### Finding the biaxial strain in the (001) plane that gives Li3Ag (Fm-3m) a chosen mean nearest-neighbour distance

We want to find the biaxial strain in the (001) plane at which the mean nearest-neighbour distance of Li3Ag (Fm-3m) comes to 2.764 Å, to within 0.001 Å, and use PBEsol calculations in VASP for this purpose. The calculations can only be run at the following settings: 0, +0.8, +1.6 and +2.4 %.

The search begins at 0 %, where the value is 2.757 Å.

As stretching a crystal usually moves its atoms apart, and the present value is too low, the search moves towards +1.6 %. With this setting we obtain 2.764 Å.

This result is close enough to the target of 2.764 Å, and the search stops after two runs.